For Gd2SiGe (Amm2), the question is which biaxial strain in the (001) plane brings the volume per atom to 21.768 Å³ within 0.060 Å³. Calculations with PBEsol in VASP 6.6.1 were used to find out. Because the available runs cover just -1.6, -0.8, 0, +0.8 and +1.6 %, the question can only be answered to the resolution of these settings.

The first run, at 0 %, gives 22.061 Å³.

It is known that stretching a crystal usually gives it more volume. As the result up to this point was too high, this pointed towards −0.8 %, which gave 21.786 Å³. This lies close enough to the target of 21.768 Å³, and the search was therefore stopped after two runs.